**Selecting from crystals that contain manganese by maximum atomic spin moment**

Calculations with LDA (VWN) in FLEUR, done for one candidate at a time, are used to find which of 14 crystals that contain manganese has a maximum atomic spin moment of 3.13 μB, within 0.05 μB. Before these calculations, all structures had been relaxed with PBE.

The table below lists the density of states near the Fermi level of each candidate, taken from earlier calculations.

```
candidate   structure  DOS within 0.2 eV of the Fermi level (states/eV per atom)
Mn2ZnPd        P4/mmm                                                      0.669
LaMnCo           Imma                                                      0.914
MnNi2Sn       Heusler                                                      0.693
LaMnFe           Imma                                                      1.202
MnNi        CsCl type                                                      0.800
MnSe        rock salt                                                      0.596
TiMnCo2       Heusler                                                      0.530
MnNi3      Cu3Au type                                                      1.263
MnCd2Rh       Heusler                                                      0.659
MnNi2Au          Pmm2                                                      0.987
Mn3Si           Fm-3m                                                      1.674
Mn2ZnCu        P4/mmm                                                      0.980
MnAlAu2       Heusler                                                      0.414
MnPd             R-3m                                                      0.769
```

Guiding the choice is a trend seen in earlier results for crystals that contain manganese: a higher density of states near the Fermi level mostly goes with a smaller maximum atomic spin moment.

A first calculation, for MnNi3, yields a maximum atomic spin moment of 3.01 μB. Since the result is too low, the next candidate has a lower density of states near the Fermi level. LaMnFe, with 1.202 states/eV per atom, gives 2.40 μB. For LaMnFe, the value moved the wrong way despite the density of states near the Fermi level, which shows that the density of states near the Fermi level does not decide everything. The search continues from here. For Mn2ZnCu, chosen for its lower density of states near the Fermi level of 0.980 states/eV per atom after a result that was too low, the calculation gives 3.14 μB. The target of 3.13 μB is met within the tolerance by this crystal, and no further candidates are needed.